The biaxial strain in the (001) plane is varied until the in-plane stress of LuCu5 (F-43m), calculated with PET-OMAD-S in UPET 0.3.1, lies within 0.300 GPa of −1.682 GPa. Calculations are available only at -2, -1, +1 and +2 %.

The first run, at +1 %, gives 1.563 GPa. So far the result is too high, and more stretching needs more tensile stress. The search therefore continues with −2 %, giving −3.935 GPa. A linear estimate from the last two runs puts the target near −0.8 %. The closest available setting is −1 %, which gives −1.842 GPa. That lies close enough to the target of −1.682 GPa, and the search stops here.